To find the share of Co replaced by Al that gives LiCoO2 (R-3m) a maximum zone-centre vibration frequency of 616 cm⁻¹ (within 6 cm⁻¹), we ran a series of PBEsol calculations in VASP. Only the settings 0, 33.3, 66.7 and 100 % can be used here, so any value in between has to be judged from these runs.

Starting at 0 %, we obtain 586 cm⁻¹.

We began at the edge of the range of settings, and the value fell short. The search can only continue on the remaining side, and the next candidate is 33.3 %, giving 615 cm⁻¹.

That meets the target within the tolerance, which ends the search after two runs.